Reaching a target density in Sr2ZrTiO6 (I4/m) by adjusting the biaxial strain in the (100) plane

Using PBEsol in VASP 6.6.1, we look for the biaxial strain in the (100) plane that brings the density of Sr2ZrTiO6 (I4/m) to 5.39 g/cm³, with a tolerance of 0.01 g/cm³. The available settings are limited to -0.75, 0, +0.75 and +1.5 %.

Starting at 0 %, the result is 5.34 g/cm³. Our current value is too low, and stretching a crystal usually lowers its density. The search therefore moves to -0.75 %, which gives 5.39 g/cm³. The result is close enough to the target, so we are done after two runs.